**Locating a prescribed band gap within crystals of three elements**

The aim is to find, among 15 crystals of three elements, one with a band gap of 6.09 eV, within 0.20 eV. Candidates are calculated one after the other with AM05+U in VASP. The structures used here come from a prior relaxation with r2SCAN.

The candidates and their known mean atomic masses:

```
candidate	mean atomic mass (u)
Si2CO6 (C222)	18
Zn2CdS3 (I-4m2)	57
TiSi2O6 (C222)	22
ScCuS2 (I-42d)	43
TiSnO3 (P2_1/m)	43
ZnHg3Se4 (Cm)	123
V3WO8 (C2/m)	39
BaTiO3 (Amm2)	47
ZrAl2O5 (Cmcm)	28
KNiF3 (cubic perovskite)	31
Hf3WO8 (C2/m)	71
Si2SnO6 (C222)	30
PbTiO3 (P2_1/m)	61
Ti3WO8 (C2/m)	38
TiNiO3 (R-3)	31
```

The choice of the next candidate follows a trend from earlier results for crystals of three elements: where the mean atomic mass is higher, the band gap is mostly smaller.

The search starts with PbTiO3, which gives 3.01 eV. This is too low, so the next candidate has a lower mean atomic mass: TiSi2O6, with 22 u. It gives 4.53 eV. Below target, so the next candidate is Si2CO6, with a lower mean atomic mass of 18 u. It gives 6.17 eV. Si2CO6 meets the target of 6.09 eV with 6.17 eV, after three runs.